At which strain along [0001] under uniaxial stress does the uniaxial stress of MgGeN2 (R-3m) reach 4.32 GPa, within 0.80 GPa? To answer this, we ran PET-MAD-S 1.6 calculations in UPET 0.3.1. Runs exist for -1.6, -0.8, +0.8 and +1.6 % and for no other settings.

The search begins at +1.6 %, with a result of 7.59 GPa. The value so far is too high. Since more stretching needs more tensile stress, the next setting to try is +0.8 %, which gives 3.96 GPa. That result is within the tolerance, which ends the search. An interpolation between the runs puts the exact value of 4.32 GPa at about +0.879 %.